I ask at which strain along [111] under uniaxial stress the volume per atom of LuGa3 (Cu3Au type) reaches 19.01 Å³, within 0.02 Å³, and answer this with PBE calculations in the unnamed code. I could only run calculations at 0, +1.5, +3 and +4.5 %, so the answer is restricted to these settings.

My first run, at +4.5 %, gives 19.16 Å³. At this point my result was too high. It is known that stretching a crystal usually gives it more volume, so the next setting I chose was +1.5 %, and it yielded 18.87 Å³. From a linear estimate based on the last two runs, I expect the target near +2.9 %. I run the closest available setting, +3 %, and obtain 19.01 Å³. This matches the target of 19.01 Å³ within the tolerance, so I stopped the search after three runs.